Which of 9 crystals that contain vanadium has a density of states near the Fermi level of 0.296 states/eV per atom, within 0.010 states/eV per atom? Calculations in the unnamed code with HSE06 answer this, one candidate after another.

The table below gives the mean nearest-neighbour distance for each candidate. These values come from earlier calculations.

| candidate | structure | mean nearest-neighbour distance (Å) |
|---|---|---|
| Ta2NbVN4 | Pmm2 | 2.16 |
| V2Ga | I4/mmm | 2.55 |
| VW | CsCl type | 2.65 |
| VCu3 | P4/mmm | 2.52 |
| Nb2VC3 | P-3m1 | 2.16 |
| V2GaC | R-3m | 2.17 |
| V4C3O | Cmmm | 2.01 |
| VRh | CsCl type | 2.64 |
| HfTaVC3 | Imm2 | 2.18 |

Within crystals that contain vanadium, crystals with a larger mean nearest-neighbour distance mostly show a higher density of states near the Fermi level. This comes from earlier results. It guides which candidate we try.

Ta2NbVN4 is the first candidate. It gives a density of states near the Fermi level of 0.032 states/eV per atom.

Since the result is too low, the next candidate has a larger mean nearest-neighbour distance. It is V2Ga, whose mean nearest-neighbour distance is 2.55 Å. The calculation gives 0.475 states/eV per atom.

This result is too high. A crystal with a smaller mean nearest-neighbour distance is tried next. That is HfTaVC3, with a mean nearest-neighbour distance of 2.18 Å. It gives 0.296 states/eV per atom.

This is within the tolerance of the target. This crystal is the one we were looking for.